### Finding the biaxial strain in the (001) plane that gives Hf2TiSiO8 (I-4m2) a wanted density

The task: find the biaxial strain in the (001) plane at which Hf2TiSiO8 (I-4m2) has a density of 6.84 g/cm³, to within 0.01 g/cm³. Each run is a PET-OMat-S+D3(BJ) calculation in UPET 0.3.1. The choice is limited to -1, 0, +1 and +2 %, the only settings at which runs can be made.

A first run at 0 % gives 6.75 g/cm³.

The current value is too low. Since stretching a crystal usually lowers its density, we choose -1 %, and the result is 6.84 g/cm³. This is within the tolerance, so the search stops here.